### Which of the crystals that contain nitrogen has the wanted minimum direct gap?

We look for a crystal among 12 crystals that contain nitrogen whose minimum direct gap is 1.586 eV, within 0.100 eV. The minimum direct gap is calculated with PBE, using CP2K 2026.2, for one candidate after the other. Note the two steps: the structures were relaxed with LDA, and the properties were calculated afterwards with a different method. Here are the candidates with their mean atomic mass, which is known in advance.

| candidate | mean atomic mass (u) |
|---|---|
| ScGaN2 (C2/m) | 35.7 |
| Sc3AlIn2N6 (C2/m) | 39.6 |
| Sc3In2N5 (Immm) | 43.5 |
| NaCNO (R3m) | 16.3 |
| Sc4GaN5 (R-3m) | 32.0 |
| YSc3In2N6 (C2/m) | 44.8 |
| ScGaN2 (R-3m) | 35.7 |
| YGaBiN3 (P3m1) | 68.3 |
| Y3GaInN5 (R3m) | 52.1 |
| ScAl5N6 (R3) | 22.0 |
| YScGaN3 (P3m1) | 40.9 |
| Sc3GaInN5 (R3m) | 38.9 |

Earlier results for crystals that contain nitrogen show that those with a higher mean atomic mass mostly have a smaller minimum direct gap. We use this to guide the choice of the next candidate. The first candidate is ScGaN2 (R-3m), with a minimum direct gap of 2.938 eV. That is too high. Moving to a higher mean atomic mass, we take Y3GaInN5, whose mean atomic mass is 52.1 u. Its result is 1.547 eV. This result meets the tolerance, so this crystal is the one we wanted.